# Finding a given elastic constant C12 among crystals of the Cu3Au type

To find which of 11 crystals of the Cu3Au type comes within 7.00 GPa of an elastic constant C12 of 141.50 GPa, I ran r2SCAN in VASP for one candidate at a time.

For each candidate, the mean nearest-neighbour distance is known from previous calculations:

```
candidate	mean nearest-neighbour distance (Å)
La3Mg	3.632
Ni3Si	2.451
ZrPd3	2.830
HfAl3	2.870
ThPt3	2.983
FePd3	2.731
Mn3Si	2.610
Ru3Sb	2.774
Ni3Pt	2.563
Co3Ni	2.473
TiPd3	2.755
```

Among crystals of the Cu3Au type, a larger mean nearest-neighbour distance has mostly gone with a lower elastic constant C12 in earlier results. That guided the choice here.

The first candidate is TiPd3, with an elastic constant C12 of 156.31 GPa. The result is above the target, so I took ZrPd3, with a larger mean nearest-neighbour distance of 2.830 Å. It gives 144.01 GPa. This crystal is the one being sought, so the search ends after two runs.